The aim is to find the strain along [010] under uniaxial stress at which the mean nearest-neighbour distance of CsLaZr2O6 (Amm2) reaches 2.2168 Å, to within 0.0005 Å. The mean nearest-neighbour distance is calculated with SevenNet-l3i5 in SevenNet 0.13.0. Calculations are available only at the following settings: -3, -2, -1 and 0 %.

A first calculation at -3 % gives 2.2093 Å. As the result to date is too low, and because stretching a crystal usually moves its atoms apart, the search moves to -2 %. This gives 2.2130 Å.

A linear estimate from the last two runs puts the target at about -1.0 %. The closest setting available is -1 %, and it gives 2.2166 Å. That is close enough to 2.2168 Å, and no further runs are made. In total three runs were needed.